For AlGaIn4As6 (Cm), we look for the pressure that gives a mean nearest-neighbour distance of 2.5396 Å within 0.0030 Å, using MACE-MPA-0 calculations in MACE 0.3.16. We restrict the calculations to the settings 0, 1, 2, 3 and 4 GPa, since the setup admits no others.

Starting at 0 GPa, we find 2.5907 Å. So far the value is too high. We know that pressure usually brings the atoms closer together. The next run therefore uses 1 GPa and returns 2.5762 Å. Since the last step helps but does not reach the target, we move on to 2 GPa and find 2.5627 Å. From a linear estimate through the last two points, the target lies at about 3.7 GPa. At the nearest setting, 4 GPa, we find 2.5384 Å. The result meets the target of 2.5396 Å within the tolerance, so the search stops here.